### Which of the crystals of space group Pm-3m has the bulk modulus I want?

The aim is a crystal with a bulk modulus of 50.67 GPa, within 3.00 GPa, chosen from 9 crystals of space group Pm-3m. Candidates are calculated one by one with r2SCAN in GPAW. The table below lists the formation energy of every candidate, taken from earlier calculations.

| candidate | formation energy (eV/atom) |
|---|---|
| Sc3TlC | −0.8159 |
| Ca3AsBr3 | −2.1280 |
| Ca3SnSe4 | −1.8408 |
| Sc3MnS4 | −1.8705 |
| Ca3AsCl3 | −2.3118 |
| Al4TeS3 | −0.3859 |
| CaSn3Se4 | −0.8848 |
| SrB6 | −0.5231 |
| Ca3AsI3 | −1.7841 |

For crystals of space group Pm-3m, I know from earlier results that the bulk modulus mostly rises with the formation energy. Where I need a higher bulk modulus, I pick a candidate whose formation energy is higher.

The first candidate is Sc3TlC. It gives 105.16 GPa.

Since the value lies above the target, I choose a crystal with a lower formation energy. This is Ca3SnSe4 (−1.8408 eV/atom), which gives 52.51 GPa.

That is within the tolerance, so this is the crystal I was looking for.